Using Stillinger-Weber in LAMMPS 22 Jul 2025, we calculate the longitudinal speed of sound of 13 crystals of space group P6_3mc one at a time until one lies within 0.1 km/s of 2.9 km/s. The mean atomic mass of every candidate is already known and is listed below.

```
candidate  mean atomic mass (u)
ZnS                          49
Zn2HgTe3                    119
HgZnTe2                     130
CdS                          72
Hg2SeS                      128
HgCdTe2                     142
ZnHgSe2                     106
Hg3TeSe2                    148
CdHgS2                       94
HgCdSe2                     118
Cd4HgSe5                    105
HgS                         116
ZnHg3S4                      99
```

Within crystals of space group P6_3mc, earlier results show that the longitudinal speed of sound is mostly lower when the mean atomic mass is higher. Candidates are chosen with this in mind. For Hg2SeS, the first candidate, the calculation gives 3.3 km/s. The value is too high. HgCdTe2, with a higher mean atomic mass of 142 u, comes next and gives 3.1 km/s. This is too high, so the next candidate has a higher mean atomic mass: Hg3TeSe2, with 148 u. It gives 2.9 km/s. This crystal is the one that was looked for, and the search ends.